The question is at which pressure the volume per atom of GaCuSe2 (I-42d) reaches 21.9 Å³, within 0.1 Å³. It is answered by PET-OMat-S calculations in UPET 0.3.1. Only the settings 0, 1, 2, 3 and 4 GPa can be used for the runs.

A first run at 1 GPa gives 22.3 Å³.

Because pressure lowers the volume per atom, a value that is too high indicates on which side the next setting should lie. The setting 2 GPa was taken and yielded 21.9 Å³. With this, the target of 21.9 Å³ is met within the tolerance, and the search is ended.